Which of the 11 crystals of space group R3m reaches a mean nearest-neighbour distance of 2.17 Å, within 0.02 Å? The candidates are calculated in turn with SevenNet-l3i5, using SevenNet.

For all candidates, the mean atomic mass is known in advance:

```
candidate    mean atomic mass (u)
MnCoN2                         35
Ta5V2SiC6                      79
Ti3Nb2V2N7                     38
Zn5Sn2SeS6                     60
Mg2Zn3TeSe4                    69
AlNiCuIr                       85
Ga2AsP                         61
ZrHfPb2O6                      78
NbMoCN                         54
Zn4CdTe2Se3                    87
HfTi3TaN5                      57
```

Since earlier results for crystals of space group R3m show that a higher mean atomic mass mostly comes with a larger mean nearest-neighbour distance, the candidates are chosen with this in mind. The calculation for Mg2Zn3TeSe4, the first candidate, yields 2.54 Å. Too high. We move to a lower mean atomic mass and take MnCoN2, whose mean atomic mass is 35 u. The result is 1.81 Å. A linear estimate from the last two results suggests a mean atomic mass of about 52 u. The closest remaining candidate is NbMoCN, at 54 u, which yields 2.16 Å. This agrees with the target of 2.17 Å within the tolerance, which identifies the crystal sought after three runs.